# Pressure and the lattice parameter b of AlB3N4 (Imm2)

The pressure is sought at which the lattice parameter b of AlB3N4 (Imm2) comes to 12.76 Å, to within 0.06 Å. Runs use PET-OMAD-S+D3(BJ) with UPET. Calculations are available only at 0, 1, 2 and 4 GPa.

Starting at 0 GPa, the run gives 13.19 Å. The value so far is too high. Since pressure usually shortens the lattice parameters, the next run uses 2 GPa, which gives 12.40 Å. Drawing a straight line through the last two runs puts the target near 1.1 GPa. The closest available setting is 1 GPa, which gives 12.73 Å. This value is close enough to 12.76 Å, so no further runs are needed. Total: three runs.

Below is a list of all runs, in the order in which they were made.

| pressure (GPa) | b (Å) |
|---|---|
| 0 | 13.19 |
| 2 | 12.40 |
| 1 | 12.73 |